# Finding the pressure that gives Co (fcc) a chosen volume per atom

Let's find the pressure at which the volume per atom of Co (fcc) hits 10.561 Å³, within 0.040 Å³. We use VASP with r2SCAN for each run. The list of possible settings is short: 0, 5, 10 and 20 GPa. Nothing outside that list can be run.

We begin at 0 GPa, which gives 10.821 Å³.
The result is too high. It helps to recall that pressure lowers the volume per atom. Following that, we try 5 GPa, which gives 10.582 Å³.
This is close enough to 10.561 Å³, and we can stop after two runs.